Which of 13 films with (100) faces has an ionisation energy of 3.01 eV, within 0.20 eV, is examined here with PW91 in VASP 6.6.1, the ionisation energy being calculated for one candidate at a time. The geometries used here had been obtained beforehand by relaxation with PBEsol. Values of the band gap are available from earlier calculations for all candidates and are collected in the table below.

```json
[
  {"candidate": "Ba2CaB2O6(100)", "crystal structure": "C2/m", "film": "12.6 Å", "band gap (eV)": 2.96},
  {"candidate": "AlB2N3(100)", "crystal structure": "I-4m2", "film": "8.1 Å", "band gap (eV)": 1.43},
  {"candidate": "ZrHfO4(100)", "crystal structure": "P2_1", "film": "10.1 Å", "band gap (eV)": 3.42},
  {"candidate": "HfTiO4(100)", "crystal structure": "C2/m", "film": "5.0 Å", "band gap (eV)": 2.32},
  {"candidate": "In3SbP2(100)", "crystal structure": "I-4m2", "film": "4.3 Å", "band gap (eV)": 1.06},
  {"candidate": "SiO2(100)", "crystal structure": "P4_12_12", "film": "5.0 Å", "band gap (eV)": 5.67},
  {"candidate": "ZrO2(100)", "crystal structure": "Pca2_1", "film": "10.5 Å", "band gap (eV)": 3.61},
  {"candidate": "LiAlBr4(100)", "crystal structure": "Cmmm", "film": "12.6 Å", "band gap (eV)": 0.56},
  {"candidate": "Sr2Ca2SiGe(100)", "crystal structure": "Pmn2_1", "film": "9.8 Å", "band gap (eV)": 0.25},
  {"candidate": "SnO2(100)", "crystal structure": "rutile", "film": "4.8 Å", "band gap (eV)": 1.89},
  {"candidate": "Sc2AlN3(100)", "crystal structure": "Cmc2_1", "film": "16.0 Å", "band gap (eV)": 0.89},
  {"candidate": "ZrTiO4(100)", "crystal structure": "Pmma", "film": "9.7 Å", "band gap (eV)": 2.21},
  {"candidate": "Si3C(100)", "crystal structure": "Pmn2_1", "film": "10.0 Å", "band gap (eV)": 0.48}
]
```

For films with (100) faces, it is known from earlier results that the ionisation energy is mostly higher where the band gap is larger. This relation served as a guide in the search. For ZrHfO4(100), the first crystal calculated, the ionisation energy comes out as 7.13 eV. The value is too high, and Sr2Ca2SiGe(100), having a smaller band gap of 0.25 eV, is therefore examined. It gives 2.88 eV. The target of 3.01 eV is reached within the tolerance, and the search was completed after two runs with this crystal.